## Dependence of the uniaxial stress of WS2 (P6_3/mmc) on strain along [1-100] under uniaxial stress

For WS2 (P6_3/mmc), the strain along [1-100] under uniaxial stress is sought at which the uniaxial stress equals -3.604 GPa within 0.300 GPa. All runs use PET-OMat-S+D3(BJ) in UPET 0.3.1. Calculations are available only at the following settings: -1.5, -0.75, +0.75 and +1.5 %.

At +1.5 %, the starting point, the result is 3.171 GPa. Given that more stretching needs more tensile stress, and that the present result is too high, the search continues with -0.75 %. The value there is -1.705 GPa. Drawing a straight line through the two latest results puts the target near -1.63 %. At -1.5 %, the nearest setting, the result is -3.450 GPa. Here the result is close enough to -3.604 GPa to fall within the tolerance, which ends the search.

The table below gives every run in the sequence in which it was performed.

```
strain (%)  uniaxial stress (GPa)
1.5                         3.171
-0.75                      -1.705
-1.5                       -3.450
```